To find the biaxial strain in the (100) plane at which Ga3InP4 (Cm) has a mean nearest-neighbour distance of 2.3692 Å within 0.0010 Å, runs at several settings are calculated with PBEsol in VASP 6.6.1. Calculations are available only at 0, +1.2, +2.4 and +3.6 %.

The calculation at +1.2 %, the first in the series, gives 2.3789 Å. So far the value is too high. It is known that stretching a crystal usually moves its atoms apart, and this points to 0 % as the next setting. The calculation there gives 2.3697 Å. This meets the target of 2.3692 Å within the tolerance, which ends the search.